The question was which of 12 crystals of space group R-3 that contain oxygen has an elastic constant C33 of 74 GPa, within 7 GPa. We calculated the elastic constant C33 for one candidate at a time with MACE-MPA-0 in MACE. Each candidate's formation energy had been calculated earlier. These values are given below.

```json
[
  {"candidate": "Ba2SrRuO6", "formation energy (eV/atom)": -2.2534},
  {"candidate": "TaPb2BiO6", "formation energy (eV/atom)": -1.8999},
  {"candidate": "La2ZnSiO6", "formation energy (eV/atom)": -2.9975},
  {"candidate": "ScGaBi2O6", "formation energy (eV/atom)": -2.0608},
  {"candidate": "MgHfB2O6", "formation energy (eV/atom)": -3.0148},
  {"candidate": "MgZrB2O6", "formation energy (eV/atom)": -2.9465},
  {"candidate": "Li16Ta2As8O", "formation energy (eV/atom)": -0.7731},
  {"candidate": "Sc2AlRuO6", "formation energy (eV/atom)": -2.7379},
  {"candidate": "Sc2SnPbO6", "formation energy (eV/atom)": -2.5076},
  {"candidate": "MgTiB2O6", "formation energy (eV/atom)": -2.8413},
  {"candidate": "KBiO3", "formation energy (eV/atom)": -1.3533},
  {"candidate": "Li2TaSbO6", "formation energy (eV/atom)": -2.3314}
]
```

The choice followed earlier results for crystals of space group R-3 that contain oxygen, in which a higher formation energy was mostly accompanied by a lower elastic constant C33.

1. The first candidate was TaPb2BiO6, and its elastic constant C33 came out as 160 GPa.
2. This was too high, so a crystal with a higher formation energy came next: Li16Ta2As8O, whose formation energy is -0.7731 eV/atom. It gave 77 GPa.

So this was the crystal in question, found after two runs.